This search concerns 11 crystals that contain sulfur, of which one with a minimum direct gap within 0.070 eV of 2.668 eV is to be found. Each candidate is evaluated separately in VASP with G0W0@PBEsol. These calculations start from structures relaxed with a different method, PBE+D3(BJ). For guidance, the mean atomic mass of every candidate, known in advance, is tabulated below.

```
candidate  structure  mean atomic mass (u)
In2SeS           R3m                    85
Al4TeSe2S       P3m1                    53
SnSeS           C2/m                    77
Al2SeS           R3m                    41
WMoSe2S2          Cm                    84
SnSeS           P3m1                    77
ScGaS3          P3m1                    42
SnSeS          P-3m1                    77
TiSnS4         P-3m1                    49
SiS2           I-42d                    31
WMoSe3S           Cm                    91
```

The choice of candidates is guided by earlier results for crystals that contain sulfur, in which a higher mean atomic mass mostly goes with a smaller minimum direct gap. Al4TeSe2S was calculated first and yielded 2.278 eV. As the last result is too low, ScGaS3, with a lower mean atomic mass (42 u), was calculated next and gave 2.413 eV. To bring the value up, the next pick had a lower mean atomic mass. It was SiS2, whose mean atomic mass was 31 u, and the result was 4.087 eV. Joining the last two results by a straight line, the target corresponds to a mean atomic mass of approximately 40 u. The calculation for Al2SeS, the nearest remaining candidate at 41 u, gave 3.355 eV. After four runs, the search was concluded. According to the guiding rule and the values computed so far, a suitable crystal would be expected to have a mean atomic mass in the range from 41 u to 42 u. None of the remaining candidates lies in this range. Of the crystals examined, ScGaS3 came closest, with 2.413 eV.